Among 8 crystals of space group I4/mcm, we seek one whose maximum zone-centre phonon frequency without LO shift is 446.08 cm⁻¹ within 2.00 cm⁻¹, calculating candidates one by one with PET-OMAD-S in UPET. The table below lists the volume per atom of each candidate, taken from calculations carried out previously.

| candidate | volume per atom (Å³) |
|---|---|
| BaTe2 | 37.297 |
| KInSe2 | 27.640 |
| ZnGeTe2 | 24.195 |
| InAgSe2 | 22.490 |
| Hf2Rh | 18.803 |
| Ti5AlSb2 | 17.347 |
| InTlTe2 | 31.540 |
| Hf2Ge | 18.838 |

The choice is guided by earlier results for crystals of space group I4/mcm, in which the maximum zone-centre phonon frequency without LO shift is mostly lower where the volume per atom is larger.

For KInSe2, the first crystal calculated, the maximum zone-centre phonon frequency without LO shift is 227.63 cm⁻¹. Being too low, the result points towards a smaller volume per atom. The choice falls on Ti5AlSb2 (17.347 Å³), which gives 446.36 cm⁻¹. This crystal therefore meets the requirement, and the search is complete.